At which biaxial strain in the (0001) plane does the density of RbFeCl3 (P6_3/mmc) reach 3.136 g/cm³, within 0.010 g/cm³? Runs with MACE-MPA-0 in MACE 0.3.16 answer this. The available settings are -2, -1, 0, +1 and +2 %. No other setting can be run.

The search begins at 0 %, with a result of 3.116 g/cm³. It is known that stretching a crystal usually lowers its density. Because the current value is too low, the next run used -1 % and obtained 3.166 g/cm³. Between the adjacent settings -1 % and 0 % the result crosses 3.136 g/cm³, but neither lands within the tolerance, so no available setting fits. The nearest result is 3.116 g/cm³, from 0 %. A straight line through both results meets the target at roughly -0.4 %.